For C (R-3m), the question is which biaxial strain in the (0001) plane yields a minimum optical phonon frequency of 736 cm⁻¹, within 2 cm⁻¹. The answer is sought through GFN1-xTB calculations performed with tblite. The runs were restricted to -2, -1, 0, +1 and +2 %, and no other settings can be evaluated.

A first calculation is made at 0 %, with the result 764 cm⁻¹.

Since the value is too high and the direction is not yet known, -2 % is tried next. The result is 735 cm⁻¹. The target is thereby reached within the tolerance, which ends the search after a total of two runs.